### Which pressure brings Zn2InCuSe4 (I-42m) to the wanted band gap?

The task is to find the pressure that brings the band gap of Zn2InCuSe4 (I-42m) to 1.320 eV, within 0.006 eV. Calculations with HSE06 in the unnamed plane-wave code answer it. All structures have already been relaxed with PBE, and we use them as they are. At present the workflow accepts just the settings 0, 0.5, 1, 1.5 and 2 GPa.

Our first run uses 0 GPa and returns 1.292 eV. Because the first run starts at the end of the available range and falls short of the target, the search continues only on the remaining side. Setting 1 GPa follows and yields 1.350 eV.

Drawing a straight line through the last two results, we expect the target at about 0.48 GPa. The closest setting we can use is 0.5 GPa, which gives 1.322 eV. This falls within the tolerance, which completes the search in three runs.